The aim here is to find the biaxial strain in the (001) plane at which Al4AsP3 (P-4m2) has a mean nearest-neighbour distance of 2.3871 Å to within 0.0008 Å. We address this with PET-OMat-S+D3(BJ) in UPET 0.3.1. Runs are available at 0, +0.75, +1.5 and +2.25 % and at no other settings.

The first run, at 0 %, gives 2.3763 Å.
The value so far is too low. Since stretching a crystal usually moves its atoms apart, the next run moved to +0.75 %, which gave 2.3820 Å.
The linear estimate based on the last two runs is about +1.42 %. Running at +1.5 %, the nearest setting on offer, gives 2.3876 Å.
The result falls within the tolerance, so this setting is the one we keep.